For Al2SbP (R3m), the question is at which biaxial strain in the (0001) plane the minimum direct gap reaches 1.126 eV, within 0.006 eV. Calculations with G0W0@PBE in VASP answer it one run at a time. The crystal structures used here had been relaxed beforehand with a different method, PBE. Only the following settings can be computed: -1, -0.5, 0, +0.5 and +1 %.

The first run, at 0 %, gives 1.141 eV.

That is too high, and a single run does not show which way to move, so a second run is made at +0.5 %. It gives 1.113 eV. No available setting hits the target. The neighbouring settings 0 % and +0.5 % bracket 1.126 eV, yet both results miss it by more than the tolerance allows. The nearest is +0.5 %, which gives 1.113 eV, and a linear estimate between them places the target at roughly +0.27 %.